We look for the share of Al replaced by Ga that brings the lattice parameter a of AlBN2 (P3m1) to 2.8937 Å within 0.0020 Å, using PET-OMat-S in UPET. The set of possible settings consists of 0, 33.3, 66.7 and 100 % and nothing in between.

A first run at 0 % returns 2.8724 Å.
The first run uses the extreme setting and gives a value that is too low. Only settings on one side remain, so the search moves to 33.3 %, which gives 2.8813 Å.
A linear estimate puts the target at about 80 %. The closest available setting is 66.7 %, which yields 2.8931 Å.
With this run the target 2.8937 Å is met within the tolerance. The search is complete after three runs.

All runs from the steps above appear below, in the order of calculation.

| share replaced (%) | a (Å) |
|---|---|
| 0 | 2.8724 |
| 33.3 | 2.8813 |
| 66.7 | 2.8931 |